One candidate at a time, calculations with r2SCAN in VASP 6.6.1 determine the minimum direct gap until one of 8 crystals of space group Pa-3 gives 1.05 eV within 0.06 eV. A separate method, PBE, supplies the relaxed crystal structures used here.

The candidates and their known mean atomic masses are as follows.

| candidate | mean atomic mass (u) |
|---|---|
| RuS2 | 55 |
| CdS2 | 59 |
| GeO2 | 35 |
| ZnS2 | 43 |
| HfS2 | 81 |
| GaHO2 | 26 |
| GaP | 50 |
| RuSe2 | 86 |

The search relies on a trend from earlier results for crystals of space group Pa-3: where the mean atomic mass is higher, the minimum direct gap is mostly smaller.

The first result, for CdS2, is 1.81 eV. Too high. A candidate with a higher mean atomic mass follows, namely HfS2 at 81 u, and yields 1.01 eV. The crystal therefore fits the target, which ends the search.